Which of 16 films that contain tellurium has a minimum direct gap of 0.77 eV, within 0.06 eV? The minimum direct gap is calculated with PBE in the unnamed code, one candidate at a time.

For each candidate, the mean nearest-neighbour distance comes from earlier calculations. They are listed below.

```
candidate          crystal structure                    film  mean nearest-neighbour distance (Å)
MgZn2Te3(11-20)                 P3m1                   8.9 Å                                 2.66
Sn4PbTe4Se(100)                 I4mm                   4.5 Å                                 2.95
Ga2Ag2TeS3(110)                    –  8 Å, Te at the surface                                 2.40
CdSnTeSe(11-20)                  R3m                   4.3 Å                                 2.69
ZnCdTeSe(11-20)                  R3m                  10.9 Å                                 2.55
Sb4Te3Se3(110)                  C2/m                   7.0 Å                                 2.71
ZnCdHgTe3(010)                  Imm2                   6.9 Å                                 2.74
ZnBe3TeSe2S(010)                  Cm                   7.6 Å                                 2.17
GeTe(11-20)                      R3m                  12.7 Å                                 2.81
Ge2SnTe2S(010)                    Cm                   8.4 Å                                 2.66
MgCd3HgTe5(100)                 Imm2                   4.7 Å                                 2.78
Mg6Te2SeS3(10-10)               P31m                  12.8 Å                                 2.50
GeSnTeSe(11-20)                  R3m                  19.1 Å                                 2.76
Pb6Te2SeS3(100)                 C2/m                  19.8 Å                                 2.94
SnPb2Te2Se(10-10)              P-3m1                  11.8 Å                                 3.02
Hg5Te3Se2(11-20)                 R3m                   9.2 Å                                 2.71
```

For films that contain tellurium, the mean nearest-neighbour distance and the minimum direct gap tend to move in opposite directions. Earlier results show that a larger mean nearest-neighbour distance mostly means a smaller minimum direct gap. The search follows that hint.

1. The search opens with Pb6Te2SeS3(100). Its minimum direct gap is 0.54 eV.
2. That is too low, so the next candidate should have a smaller mean nearest-neighbour distance. The choice is GeTe(11-20), whose mean nearest-neighbour distance is 2.81 Å. It gives 0.77 eV.

It lies within the tolerance, so this is the crystal that was sought. The search took two runs.